Among 12 crystals of space group C222, I looked for one with a volume per atom of 12.03 Å³, within 0.60 Å³, calculating one at a time with PBE in CP2K 2026.2.

The table gives the mean atomic mass, known beforehand, for each candidate.

```json
[
  {"candidate": "Zr2HfSiO8", "mean atomic mass (u)": 43},
  {"candidate": "Zr2HfGeO8", "mean atomic mass (u)": 47},
  {"candidate": "Al8NiRhIr2", "mean atomic mass (u)": 63},
  {"candidate": "Al3SbAs2", "mean atomic mass (u)": 59},
  {"candidate": "TiC2O6", "mean atomic mass (u)": 19},
  {"candidate": "Al2SbAs", "mean atomic mass (u)": 63},
  {"candidate": "Zr3HfSe8", "mean atomic mass (u)": 90},
  {"candidate": "Ti2TaVSi4Ge4", "mean atomic mass (u)": 61},
  {"candidate": "MgAuPb8", "mean atomic mass (u)": 188},
  {"candidate": "TiGe2O6", "mean atomic mass (u)": 32},
  {"candidate": "GeC2O6", "mean atomic mass (u)": 21},
  {"candidate": "Si4GeSnO12", "mean atomic mass (u)": 28}
]
```

The guide here was a trend from earlier results for crystals of space group C222, in which a higher mean atomic mass mostly comes with a larger volume per atom.

I started with Zr2HfSiO8, which gave 12.94 Å³. Too high, so I picked TiGe2O6, whose mean atomic mass of 32 u is lower. Its result was 18.11 Å³. With TiGe2O6, the value went the wrong way despite the rule of thumb. The mean atomic mass evidently isn't the whole story. To bring the value down, I chose TiC2O6, with a lower mean atomic mass of 19 u, and it gave 11.70 Å³. This one fits, and the search ended after three runs.